Among 13 crystals of space group R32, we seek one whose formation energy is -3.21 eV/atom within 0.05 eV/atom, calculating candidates one by one with PBE+U in VASP 6.6.1.

The mean atomic mass of each candidate is already known and listed below.

| candidate | mean atomic mass (u) |
|---|---|
| Ca6V3FeO12 | 29.14 |
| Ca6FeCo3O12 | 30.23 |
| Sr7NiPt2O12 | 57.01 |
| LaV3B4O12 | 26.35 |
| SrFe2Sb2O7 | 46.24 |
| LaMn2PbO6 | 55.20 |
| Ca6CrCo3O12 | 30.06 |
| Sr6Co2Rh3O15 | 45.86 |
| Sr6Cr2Rh3O15 | 45.32 |
| BaNi2Bi2O7 | 65.39 |
| SrCo2Re2O7 | 57.49 |
| GdAl3B4O12 | 23.67 |
| HoFe3B4O12 | 28.38 |

Earlier results for crystals of space group R32 show that those with a higher mean atomic mass mostly have a higher formation energy, and this guides the choice of candidates. Calculation starts with SrFe2Sb2O7, whose formation energy comes out at -2.01 eV/atom. A value that is too high calls for a lower mean atomic mass, so GdAl3B4O12, whose mean atomic mass is 23.67 u, is calculated next, giving -3.24 eV/atom. With this result the crystal sought is found, and no further candidates are examined.